Selection of a crystal with a specified mean nearest-neighbour distance from crystals that contain barium

It was to be determined which of 16 crystals that contain barium has a mean nearest-neighbour distance of 2.3267 Å within 0.0500 Å. Candidates were calculated one after the other using UPET 0.3.1 at the PET-OMAD-S level. For all candidates, the mean atomic mass was known beforehand. The values are given below.

| candidate | structure | mean atomic mass (u) |
|---|---|---|
| BaAl2SnO6 | P4/mmm | 41 |
| BaSi2 | P6/mmm | 64 |
| BaAl4 | Fmmm | 49 |
| Ba2CuIO2 | R-3m | 83 |
| BaSiN2 | Cmce | 48 |
| Ba2NaCa4LiN2 | Amm2 | 49 |
| BaSrHgP2 | P3m1 | 97 |
| BaLaSi4 | P2/m | 65 |
| BaN2 | I4/mmm | 55 |
| BaMgC2O6 | R-3c | 28 |
| BaZn2As2 | I4/mmm | 84 |
| Ba2CaTeO6 | I4/m | 54 |
| K2Ba3Sr3 | R3m | 94 |
| Ba4Ta2O9 | P6_3/m | 70 |
| BaCaZr2O6 | Cmmm | 46 |
| BaIr2P2 | I4/mmm | 117 |

Among crystals that contain barium, a higher mean atomic mass has mostly been found together with a larger mean nearest-neighbour distance in earlier results. The choice of the next candidate is guided by this.

For BaN2, calculated first, the result was 1.7093 Å. The value falls short of the target. Accordingly, Ba2CuIO2, whose mean atomic mass is higher at 83 u, was calculated next and yielded 2.3514 Å. This crystal is therefore the one that was sought, and the search is ended.